# Finding the biaxial strain in the (001) plane that gives Gd2SiGe (Amm2) a chosen in-plane stress

Calculations with PBEsol in VASP 6.6.1 are used to find the biaxial strain in the (001) plane at which the in-plane stress of Gd2SiGe (Amm2) comes to 2.308 GPa, within 0.300 GPa. The available runs cover -1.6, -0.8, +0.8 and +1.6 % and nothing in between.

At +0.8 %, the first calculation yields 1.527 GPa. So far the result is too low, and more stretching needs more tensile stress. That points the search toward +1.6 %, where the value becomes 2.970 GPa. No setting reaches the target of 2.308 GPa. It lies between the results for the neighbouring settings +0.8 % and +1.6 %, but neither is within the tolerance. The closer of the two is +1.6 %, with 2.970 GPa, and a straight line between the two results meets the target at about +1.23 %.